This section describes a search among 10 crystals that contain zinc for a band gap of 2.227 eV (tolerance 0.080 eV). Candidates were calculated sequentially with mBJ in VASP 6.6.1. The crystal structures had previously been relaxed with PBEsol.

For all candidates, the mean atomic mass is available beforehand, as listed below.

```
candidate           mean atomic mass (u)
HfZnSi2O7 (C2)                      37.5
Sc2Zn2AlInO8 (Cm)                   35.0
ZnNi3O4 (R-3m)                      38.2
ZnTe (zinc blende)                  96.5
CaZn2SeS2 (P3m1)                    52.3
Mg3ZnSn2O8 (R-3m)                   36.0
ZnHgTeS (P3m1)                     106.4
Zn5Se2S3 (R3m)                      58.1
Mg2ZnO3 (Pmmm)                      27.0
Zn2SnO4 (Pbam)                      44.8
```

Earlier results for crystals that contain zinc show that those with a higher mean atomic mass mostly have a smaller band gap, and this trend was used to guide the choice of candidates. Starting with Mg2ZnO3, the calculated band gap is 4.264 eV. The value lies above the target. The next candidate, Zn5Se2S3, has a higher mean atomic mass of 58.1 u and yields 3.014 eV. Being above the target, this result points to a higher mean atomic mass. ZnTe, with 96.5 u, was therefore calculated next and gives 2.573 eV. Since the result is too high, a candidate with a higher mean atomic mass was selected, namely ZnHgTeS (106.4 u), which gives 0.698 eV. Although the rule guiding the search, combined with the results of four runs, indicates that the desired crystal should have a mean atomic mass of between 96.5 u and 106.4 u, none of the candidates still to be tried lies in that range, and the search therefore ends here. The value closest to the target of 2.227 eV was 2.573 eV, for ZnTe.